Finding the biaxial strain in its plane at which GaTe (single layer) reaches the wanted minimum direct gap

You want to know what biaxial strain in its plane brings the minimum direct gap of GaTe (single layer) to 2.330 eV, give or take 0.060 eV. I find out with HSE06@PBE in GPAW. I relaxed the crystal structures beforehand with PBEsol, a different method from the one behind these values. The available runs cover 0, +1.5, +3 and +6 %, with nothing in between.

The first result, at 0 %, is 2.719 eV. The first run was made at an extreme of the available settings, and the value obtained was too high. Only the settings on one side therefore remain, and +3 % is taken next. It gives 2.009 eV. Drawing a straight line through the last two results, I expect the target near +1.6 %. I run the nearest available setting, +1.5 %, and get 2.346 eV. It falls within the tolerance, which ends the search after three runs.